Target for CrMo3CN3 (Pm): density of 8.417 g/cm³, tolerance 0.007 g/cm³. The setting varied is pressure. Calculations use PBE in VASP 6.6.1. The available settings are 0, 1.5, 3 and 6 GPa, and no others can be run.

Run 1: 0 GPa, result 8.378 g/cm³.
Current result: too low. Because pressure raises the density, 1.5 GPa is the setting to try next. The run gives 8.415 g/cm³.
8.415 g/cm³ at 1.5 GPa is within tolerance. Search closed after two runs.